Screening crystals of two elements for a target elastic constant C12

I want to find, among 12 crystals of two elements, one with an elastic constant C12 of 117.8 GPa, within 5.0 GPa. I compute the candidates one after another with PBE+SOC in the unnamed code. Earlier calculations give the following mean nearest-neighbour distance for the candidates.

| candidate | structure | mean nearest-neighbour distance (Å) |
|---|---|---|
| ScN | rock salt | 2.256 |
| TiC | rock salt | 2.166 |
| CdSe | wurtzite | 2.681 |
| TlI | rock salt | 3.548 |
| NbN | rock salt | 2.211 |
| TlCl | rock salt | 3.257 |
| BaCa3 | Fm-3m | 3.917 |
| TlBr | rock salt | 3.376 |
| BaSr3 | Fm-3m | 4.183 |
| NbC | rock salt | 2.242 |
| HfC | rock salt | 2.323 |
| HfN | rock salt | 2.273 |

Guide for the search: among crystals of two elements, earlier results show that a larger mean nearest-neighbour distance mostly comes with a lower elastic constant C12.

Run 1: TlCl, with an elastic constant C12 of 9.3 GPa. Since the result falls short of the target, I choose TiC, with a smaller mean nearest-neighbour distance of 2.166 Å. It yields 121.0 GPa. With this crystal the target is met, and I end the search after two runs.